The strain along [010] under uniaxial stress required for a set band gap in HfO2 (Pnma)

Exercise: at which strain along [010] under uniaxial stress does the band gap of HfO2 (Pnma) reach 3.05 eV, within 0.02 eV? We answer this with PBEsol calculations in the unnamed plane-wave code. Consider only -3, -2, -1 and 0 %, since runs at any other setting are not possible here.

At −1 %, the calculation yields 3.17 eV. The first value lies above the target. A second run at −3 % is needed to find the direction, and it yields 2.92 eV. Drawing a straight line through the last two results puts the target near −2.0 %. The closest setting available is −2 %. It gives 3.05 eV. The result is within the tolerance of the target value, so no further run is needed. The search took three runs.